This memo records a search for the strain along [001] under uniaxial stress at which Al5AsP4 (I-4) reaches a minimum direct gap of 2.220 eV, give or take 0.010 eV. All runs use r2SCAN in VASP. I can run the calculation at -2.4, -1.2, 0, +1.2 and +2.4 % and at no other setting.

Starting point: 0 %, with a result of 2.299 eV. That is too high, and one run does not tell me which direction to go, so I tried +2.4 % next. It gives 2.153 eV. A linear estimate from the last two points puts the target near +1.3 %. I ran the closest setting, +1.2 %, and got 2.223 eV. This value is acceptable, and I stopped the search.